This entry identifies which of 13 crystals of three elements has a maximum zone-centre phonon frequency without LO shift of 203.94 cm⁻¹, within 20.00 cm⁻¹. It calculates the maximum zone-centre phonon frequency without LO shift for one candidate at a time with rVV10 in VASP 6.6.1.

For each candidate, the volume per atom is already known from earlier calculations:

| candidate | volume per atom (Å³) |
|---|---|
| ZnSnO2 (P4mm) | 17.352 |
| GePbO2 (P4/nmm) | 17.909 |
| Ti2CCl2 (P-3m1) | 15.735 |
| CdCoSe2 (P-4m2) | 24.429 |
| NbWSe4 (P-6m2) | 22.227 |
| TiSeS (P3m1) | 21.060 |
| GeSnS2 (Pmn2_1) | 24.025 |
| CdSnSe2 (P4/mmm) | 26.337 |
| MgSc2Se4 (R-3m) | 28.065 |
| ScAlN2 (P4/mmm) | 10.344 |
| MoSeS (P3m1) | 19.728 |
| Sb2As2S3 (R-3m) | 24.387 |
| GeSnN2 (R-3m) | 13.645 |

Among crystals of three elements, a larger volume per atom mostly goes with a lower maximum zone-centre phonon frequency without LO shift, according to earlier results. The search uses this to choose candidates.

1. The first result, for NbWSe4, is 294.09 cm⁻¹.
2. The value is too high, so CdCoSe2, with a larger volume per atom of 24.429 Å³, comes next and gives 191.41 cm⁻¹.

This matches the target of 203.94 cm⁻¹, and the search ends after two runs.